My aim was to find a crystal among 13 crystals of space group P-1 with a Young's modulus of 331.60 GPa, allowing a deviation of 10.00 GPa. Each candidate was calculated separately with PET-OMAD-S in UPET.

I started from earlier calculations of the volume per atom, which I collected for all candidates in this table:

```
candidate      volume per atom (Å³)
Ta2NbWO8                      11.50
RuSb4                         25.12
TaVSe5                        20.80
Sc3Al2InN6                    10.50
HfWO4                         10.79
Sb4Te3Se3                     28.89
La3GeI5                       38.82
TaVS5                         18.40
WSnTe2Se2                     28.15
HfTa2Nb2C5                    11.20
In2AuSb2                      24.61
Hf4ZnAl4Ga2Ag                 16.68
TaNb2WO8                      11.50
```

Since earlier results for crystals of space group P-1 show that a larger volume per atom mostly means a lower Young's modulus, I used the volume per atom to decide where to look next.

1. My first calculation was for TaNb2WO8, with a result of 276.16 GPa.
2. To bring the result up, I went to HfWO4, which has a smaller volume per atom (10.79 Å³). Its result was 263.98 GPa.
3. For HfWO4, the value went in the wrong direction, which shows that the volume per atom alone does not decide the result. I kept on with the search. Because the result was too low, I looked for a smaller volume per atom and chose Sc3Al2InN6 at 10.50 Å³. I got 330.35 GPa.

This crystal matches the target of 331.60 GPa within the tolerance, which ended my search.